This search covers 12 crystals of four elements. The goal is a minimum direct gap of 1.0 eV within 0.1 eV, and candidates are calculated one after another using PBE in ABINIT 10.8.3. Previous calculations provide the formation energy for every candidate:

```
candidate   structure  formation energy (eV/atom)
Mg4SiSnO8       F-43m                     -2.4336
NaZr2BiO6        P4mm                     -2.4963
Ba2TaAlO6      P4/mmm                     -2.9259
BaSn2PbO6      P4/mmm                     -1.7077
Li4GeS3O       Cmc2_1                     -1.2302
AlGa4InN6        P3m1                     -0.4736
MgSnSeS           R3m                     -0.8194
AlGaIn2O6          R3                     -1.8986
ScInCu2O4       P-3m1                     -1.7182
HfSi2GeO8       I-4m2                     -2.4188
Ba2ZrSnO6       Fm-3m                     -2.7238
Sr3Ti2SnO9     P4/mmm                     -2.7876
```

For crystals of four elements, previous results indicate that the minimum direct gap mostly falls as the formation energy rises: a higher formation energy tends to mean a smaller minimum direct gap. The choice of candidate follows this trend.

We start with HfSi2GeO8. It gives 1.3 eV. Too high. We move to a crystal with a higher formation energy, namely AlGaIn2O6 (-1.8986 eV/atom), which gives 2.0 eV. With AlGaIn2O6, the value moved further from the target, which the rule of thumb did not predict. Formation energy alone is not enough, so we keep searching. Since the value is too high, the next choice is Li4GeS3O, whose formation energy of -1.2302 eV/atom is higher. It yields 2.1 eV. The rule of thumb failed for Li4GeS3O, whose result moved away from the target. Formation energy is only part of the picture, and the search goes on. Since the value is too high, the next choice is AlGa4InN6, whose formation energy of -0.4736 eV/atom is higher. It yields 1.0 eV. That meets the requirement, and this crystal is the one the search was after. The search took four runs.